### A crystal with the wanted minimum direct gap among crystals that contain silicon

Which of 10 crystals that contain silicon has a minimum direct gap of 2.0 eV, within 0.2 eV? We calculate the minimum direct gap for one candidate at a time, with evGW0@PBEsol in VASP. The crystal structures were relaxed beforehand with r2SCAN.

For guidance, the table gives the mean atomic mass of every candidate, already known.

```
candidate,structure,mean atomic mass (u)
ZnGa2SiN4,I-42m,36
HfSi2GeO8,Pm,36
Si2GeSn3N8,Cm,43
AgSiBO4,I-4,30
SiGe,Pmma,50
TiSi2GeO8,Pm,25
Si2GeSnO8,Pm,31
ZrSi2GeO8,Pm,29
SiGe,zinc blende,50
SiGe,P-6m2,50
```

Earlier results for crystals that contain silicon show that those with a higher mean atomic mass mostly have a smaller minimum direct gap. This guides the choice.

ZrSi2GeO8 comes first and gives 3.9 eV. Above target. The next candidate, Si2GeSn3N8, has a higher mean atomic mass of 43 u and gives 2.1 eV. This is the crystal that was looked for, and the search ends.